## Finding a crystal with a set minimum direct gap among crystals that contain oxygen

The task is to pick out, from 11 crystals that contain oxygen, a crystal whose minimum direct gap is 2.801 eV within 0.090 eV. Candidates are run one after another with PBE in GPAW 26.7.0.

The candidates and their formation energies, known from earlier runs:

| candidate | structure | formation energy (eV/atom) |
|---|---|---|
| Ba2NbBiO6 | Fm-3m | −2.443 |
| ZrCdB2O6 | R-3 | −2.474 |
| CaMnO2 | I4_1/amd | −2.033 |
| Sc2TaNbO8 | C2 | −3.086 |
| Sc2CoIrO6 | C2/m | −1.996 |
| HfTi3O8 | C222 | −3.120 |
| Sr3Zr2HfO9 | P-3m1 | −3.271 |
| La2AlBiO6 | P-6m2 | −2.640 |
| SnSiO4 | I4_1/amd | −2.001 |
| TiSiCO6 | P2 | −2.142 |
| Mg4ScNbO8 | I-4 | −2.728 |

Past results for crystals that contain oxygen: where the formation energy is higher, the minimum direct gap is mostly smaller. Choosing candidates on that basis. For Sc2TaNbO8, taken first, the calculated minimum direct gap is 3.605 eV. That is above the target. Moved to a higher formation energy with Mg4ScNbO8, at −2.728 eV/atom. Result: 3.571 eV. Result above target. Next candidate Ba2NbBiO6, whose formation energy of −2.443 eV/atom is higher. It gives 2.221 eV. From a linear estimate the target should lie at a formation energy of about −2.565 eV/atom. The nearest candidate still untried is La2AlBiO6, at −2.640 eV/atom, which gives 2.837 eV. This is the crystal sought (target 2.801 eV). Search stopped after four runs.